### Which of the crystals that contain gallium has the wanted formation energy

Which of these 12 crystals that contain gallium has a formation energy of -0.54 eV/atom, within 0.02 eV/atom? We find out by calculating one candidate after another with PET-MAD-S 1.6 in UPET. Known beforehand, the mean atomic mass of the candidates:

| candidate | structure | mean atomic mass (u) |
|---|---|---|
| GaInP2 | Ima2 | 61.62 |
| AlGa3In2N6 | Cm | 45.82 |
| GaIn2SbAs2 | I-4m2 | 95.16 |
| Ga2SbP | F-43m | 73.05 |
| Al2Ga2PN3 | Pm | 33.30 |
| GaIn2SbAs2 | I4mm | 95.16 |
| AlGa3SbP3 | Amm2 | 56.35 |
| Ga3Sb2As | I-4m2 | 87.94 |
| Al3Ga3As2P4 | Cm | 46.99 |
| Ga5InN6 | P3m1 | 45.62 |
| Al2Ga4As3P3 | P1 | 54.21 |
| K2Mg3Ga3 | R3m | 45.03 |

For crystals that contain gallium, earlier results point one way: a higher mean atomic mass mostly comes with a higher formation energy. The choice of candidate follows this.

We start with Ga3Sb2As, which gives -0.28 eV/atom. Too high, so we go to a lower mean atomic mass: GaInP2 (61.62 u), which gives -0.41 eV/atom. The last two results, on a straight line, point to a mean atomic mass of about 35.30 u. Al2Ga2PN3 is closest with 33.30 u and gives -0.82 eV/atom. Linear estimate from the last two results: a mean atomic mass of about 52.64 u. The closest remaining candidate is Al2Ga4As3P3 (54.21 u). Result: -0.53 eV/atom. So this is the crystal we were looking for.